**Matching a set density within crystals of space group R-3c**

One candidate at a time, calculations with PBE in SIESTA determine the density until one of 14 crystals of space group R-3c gives 10.8 g/cm³ within 0.3 g/cm³.

The following table lists the mean atomic mass of each candidate, which is already known.

| candidate | mean atomic mass (u) |
|---|---|
| ScAlO3 | 24.0 |
| InF3 | 43.0 |
| Cu5W | 83.6 |
| Ca4PtO6 | 41.0 |
| ScMnO3 | 29.6 |
| LaInO3 | 60.3 |
| K6Br4O | 51.8 |
| GaF3 | 31.7 |
| AlBO3 | 17.2 |
| Ba4PtO6 | 76.4 |
| AgAu2Sn3 | 143.0 |
| TaCu5 | 83.1 |
| Ti2O3 | 28.7 |
| Cu5Mo | 68.9 |

Among crystals of space group R-3c, a higher mean atomic mass mostly goes with a higher density, according to earlier results. The search uses this to choose candidates.

1. The first result, for Cu5Mo, is 9.0 g/cm³.
2. Too low. A candidate with a higher mean atomic mass follows, namely Cu5W at 83.6 u, and yields 10.9 g/cm³.

The crystal therefore fits the target, which ends the search.